Screening crystals that contain sulfur by density

The question here is which of 10 crystals that contain sulfur has a density of 4.72 g/cm³, within 0.06 g/cm³. The density is calculated one candidate at a time with MACE-MPA-0+D3(BJ) in MACE. Each candidate's mean atomic mass is known in advance and appears in the table below.

| candidate | structure | mean atomic mass (u) |
|---|---|---|
| Sn4Se3S5 | P3m1 | 72.7 |
| CdS2 | Pa-3 | 58.8 |
| GaInSeS | P3m1 | 73.9 |
| Hf2SO | P-6m2 | 101.3 |
| SbSI | Pnma | 93.6 |
| ZrSnS4 | P3m1 | 56.4 |
| Zn2Cd2Te2SeS | Amm2 | 90.2 |
| HfSnS4 | P3m1 | 70.9 |
| Mg3Cd3TeS5 | P3m1 | 58.2 |
| TiSnS4 | P3m1 | 49.1 |

Earlier results for crystals that contain sulfur show that those with a higher mean atomic mass mostly also have a higher density. This was used to guide the choice of candidates.

TiSnS4 is calculated first, with a result of 3.96 g/cm³. The result lies below the target, so ZrSnS4 is tried next, as its mean atomic mass is higher (56.4 u). It gives 4.23 g/cm³. A linear estimate points to a mean atomic mass of about 69.6 u. Among the remaining crystals, HfSnS4 is closest (70.9 u). For it, 5.39 g/cm³ is found. A straight line through the two latest results points to a mean atomic mass near 62.5 u. The remaining candidate closest to this is CdS2 (58.8 u). The calculation yields 4.66 g/cm³. This result is close enough to the target of 4.72 g/cm³, so the search ends with this crystal after four runs.